# On the biaxial strain in the (0001) plane required for a given density of WSe2 (P6_3/mmc)

The question is at which biaxial strain in the (0001) plane the density of WSe2 (P6_3/mmc) reaches 9.074 g/cm³, within 0.020 g/cm³. I approached it with PBE+D3(BJ) calculations in VASP. It should be said that the calculations are restricted to 0, +1, +2 and +3 %.

At 0 %, the calculation gives 9.522 g/cm³.
Because stretching a crystal usually lowers its density, and the current value is too high, the appropriate next step is +2 %. The run there gives 9.221 g/cm³.
Drawing a straight line through the two most recent points puts the target near +3.0 %, so the next run is at +3 %, the closest setting available, and it yields 9.075 g/cm³.
The target is met at +3 %, where the calculation gives 9.075 g/cm³. In total, three runs were made.